The task is to find the strain along [001] under uniaxial stress at which Y2ScIn3N6 (C2) has a band gap of 1.282 eV, to within 0.005 eV. The calculations use PBEsol in FLEUR MaX-R8.1. Before these calculations, the structures had been relaxed with another method, r2SCAN. Calculations are available only at the following settings: 0, +0.8, +1.6 and +2.4 %.

At +0.8 %, the starting point, the result is 1.258 eV. Since the result is too low and a single run gives no direction, the next calculation is at +2.4 %. The result is 1.187 eV. Drawing a straight line through the last two points gives about +0.26 % for the target. The nearest setting we can use is 0 %. It gives 1.282 eV. This is close enough to 1.282 eV to stop, after three runs in total.